Dependence of the mean nearest-neighbour distance of InN (zinc blende) on share of In replaced by Ga

At what share of In replaced by Ga does the mean nearest-neighbour distance of InN (zinc blende) equal 1.963 Å to within 0.010 Å? This is determined by SevenNet-l3i5+D3(BJ) calculations in SevenNet. Only the settings 0, 25, 50, 75 and 100 % can be computed.

The search begins at 25 %, where the value obtained is 2.053 Å. Since the result lies above the target and one run fixes no direction, a further run is made at 75 %. It yields 1.995 Å. Since the value approached the target without reaching it, the setting is moved further, to 100 %, giving 1.956 Å. With this result the target of 1.963 Å is reached within the tolerance, and the search stops.